Our question: at what biaxial strain in its plane does the electron affinity of Mg2Cd2I5Cl3 (single layer) reach 3.93 eV, within 0.01 eV? We answer it with PBE calculations in VASP 6.6.1. All structures had already been relaxed with PBEsol. The calculations here used those structures. Keep in mind that we cannot pick any setting we like. Runs exist for 0, +1, +2 and +4 % and nothing else.

We start at 0 %. The result is 3.88 eV.

We started at the extreme setting. The value was too low. So we can only move in one direction, and +1 % comes next. It gives 3.91 eV.

A linear estimate gives about +1.7 %. We pick +2 %, the closest available setting. The run gives 3.93 eV.

This is close enough to the target of 3.93 eV. We stop here.

All runs are collected in the following table. They appear in the order in which they were done.

```
strain (%)  electron affinity (eV)
0                             3.88
1                             3.91
2                             3.93
```